The volume per atom of GaAlP2 (P-4m2) should come to 20.296 Å³, within 0.008 Å³. Runs with PBEsol in VASP search for the strain along [110] under uniaxial stress that gives it. The only available settings are -2.25, -1.5, -0.75 and 0 %.

The search starts at -0.75 %, which gives 20.246 Å³. Because stretching a crystal usually gives it more volume, a value that is too low points to 0 % as the next setting. It gives 20.298 Å³. That meets the target: at 0 %, the result is 20.298 Å³, after two runs. Interpolation between the runs puts exactly 20.296 Å³ at about -0.029 %.